At what biaxial strain in the (001) plane is the mean nearest-neighbour distance of FePt (P4/mmm) equal to 2.6679 Å, within 0.0003 Å? We settle this with WC calculations in GPAW 26.7.0. Only the settings -1.6, -0.8, 0, +0.8 and +1.6 % can actually be computed here.

A first run at +1.6 % comes out at 2.6694 Å.

We are too high at the moment. Recall that stretching a crystal usually moves its atoms apart. Following that, we try 0 % next, which gives 2.6685 Å.

From a linear estimate, the target should lie near -1.07 %. The closest setting available is -0.8 %, giving 2.6678 Å.

That meets the target, so we stop after three runs.